Which of 15 crystals that contain sulfur has a volume per atom of 25.089 Å³, within 0.500 Å³? To find out, we calculate the volume per atom for one candidate after another with PBE in Quantum ESPRESSO 7.5. Each candidate's mean atomic mass is known in advance, as shown in the following table.

```
candidate	structure	mean atomic mass (u)
Sn5SeS4	Immm	80.1
RbLiSO	P3m1	35.1
Tl3SbS3	R3m	118.7
Cr4InCuS8	F-43m	45.9
BaSrV2S6	P-6m2	51.9
NaLaTi2S6	Amm2	45.0
Zn5Te2Se2S	R3m	77.2
ZnCd2HgSe2S2	R3m	89.1
HfSO5	Pnma	41.5
CdHgSeS	P3m1	106.0
Li2S	antifluorite	15.3
CsLiH4SO5	Cm	21.3
Sn2PbS3	P-3m1	90.1
ZnS	wurtzite	48.7
Mg2TeS	P-6m2	52.1
```

For crystals that contain sulfur, earlier results suggest that the mean atomic mass and the volume per atom mostly rise together, so those with a higher mean atomic mass tend to have a larger volume per atom. This guides the choice.

Starting with ZnS, the volume per atom is 20.153 Å³.

Below target. A candidate with a higher mean atomic mass is taken: Sn5SeS4, mean atomic mass = 80.1 u, giving 25.490 Å³.

This crystal therefore fulfils the search, which ends after two runs.